# A target minimum direct gap among crystals that contain oxygen

The target is a minimum direct gap of 6.07 eV, with a tolerance of 0.20 eV. We compute candidates from 12 crystals that contain oxygen one after the other, using PBE+D4 in VASP. We take the crystal structures as relaxed with PBEsol and do not relax them again. Each candidate comes with a known mean atomic mass, as listed here:

| candidate | mean atomic mass (u) |
|---|---|
| SiO2 (P3_221) | 20.03 |
| TeO3 (R-3c) | 43.90 |
| MgZnO2 (P4/mmm) | 30.42 |
| CO2 (P4_12_12) | 14.67 |
| LuAlO3 (P6_3/mmc) | 49.99 |
| TlCu7O4 (C2/m) | 59.43 |
| Ga2O3 (R-3c) | 37.49 |
| Bi2O3 (P2_1/c) | 93.19 |
| CaSO4 (F-43m) | 22.69 |
| AlInO3 (P6_3/mmc) | 37.96 |
| InCu7O4 (C2/m) | 51.97 |
| Al2GaInO6 (Cm) | 33.45 |

Among crystals that contain oxygen, a higher mean atomic mass has mostly gone together with a smaller minimum direct gap in earlier results, and the search makes use of this. The search opens with TeO3. Its minimum direct gap is 1.40 eV. To raise the result, we pick CO2, whose mean atomic mass is lower at 14.67 u. The calculation gives 6.76 eV. A straight line through the two latest results points to a mean atomic mass near 18.43 u. Of the candidates left, SiO2 (20.03 u) fits best. It gives 6.11 eV. With its value inside the tolerance around the target of 6.07 eV, this crystal completes the search after three runs.